A target mean nearest-neighbour distance of 2.9096 Å, with a tolerance of 0.0020 Å, is set for Y2Bi2Te3Se3 (Cm). The required biaxial strain in the (100) plane is located by calculations with PBE+D3(BJ) in VASP 6.6.1. Calculations can be carried out at -4.5, -3, -1.5 and 0 % and at no other settings.

The first run, at -3 %, gives 2.8984 Å.

Because stretching a crystal usually moves its atoms apart, and the value so far is too low, the search was moved to 0 %. A value of 2.9234 Å was found.

The last two runs, joined by a straight line, point to about -1.7 %. The nearest setting that can be used is -1.5 %, where 2.9107 Å is found.

This is within the tolerance, and the search ends after three runs.